**A search among crystals that contain selenium for a given transverse speed of sound**

Among 11 crystals that contain selenium, we look for a transverse speed of sound of 1.6 km/s, within 0.1 km/s, and run PET-OMat-S in UPET on one candidate at a time.

Each candidate already has a calculated volume per atom, shown in the table.

```
candidate,structure,volume per atom (Å³)
GaCdAsSe,R3m,26.6
Zn3Te2Se,C222,24.8
Cd3Hg3Te5Se,P3m1,35.6
Ga2Se2S,Imm2,25.4
Cd2HgSe2S,Imm2,28.9
Mn2GaAgSe4,I-42m,25.6
MgCuSe2,R3m,23.8
Zn5Te4Se,R3m,28.4
Ta4Se3SN4,I4mm,13.9
CaMnSeS,Cm,21.7
Hg5TeSe4,I-4m2,32.0
```

Among crystals that contain selenium, a larger volume per atom mostly goes with a lower transverse speed of sound, according to earlier results. The search uses this to pick the next candidate.

The first candidate is Zn5Te4Se, and its transverse speed of sound comes out as 2.0 km/s. Too high. The next candidate, Hg5TeSe4, has a larger volume per atom (32.0 Å³) and yields 1.4 km/s. From a linear estimate, the target lies at a volume per atom of about 30.8 Å³. Among the candidates left, Cd2HgSe2S is closest with 28.9 Å³, giving 1.6 km/s. This crystal meets 1.6 km/s, and the search concludes.